## Tuning the density of Al2O3 (R3m) by strain along [0001] under uniaxial stress

Looking for the strain along [0001] under uniaxial stress that gives Al2O3 (R3m) a density of 3.815 g/cm³ (within 0.006 g/cm³). Using PET-MAD-S 1.6+D3(BJ) in UPET. The available settings are -2.4, -1.2, 0, +1.2 and +2.4 %. Nothing in between can be run.

Initial setting −2.4 %. Got 3.833 g/cm³. −1.2 % is next, because stretching a crystal usually lowers its density and the value so far is too high. It gives 3.802 g/cm³. The search ends here. The results for −2.4 % and −1.2 % bracket 3.815 g/cm³, but both miss the tolerance. −1.2 % comes closest with 3.802 g/cm³. A line through the two results hits 3.815 g/cm³ near −1.7 %.